For CaMg2BiP (P3m1), the question was at which biaxial strain in the (11-20) plane its volume per atom would equal 24.998 Å³, within 0.050 Å³. It was answered with MACE-MPA-0+D3(BJ) calculations run in MACE. Runs were possible only at 0, +1.2, +2.4 and +3.6 %.

The first run, at 0 %, gave 24.638 Å³. The value so far was too low. Since stretching a crystal usually gives it more volume, the next run used +2.4 %, which gave 25.279 Å³.

A straight line through the last two runs reached the target at about +1.3 %. The nearest available setting was +1.2 %, which gave 24.963 Å³. This met the target within the tolerance. In all, three runs were made.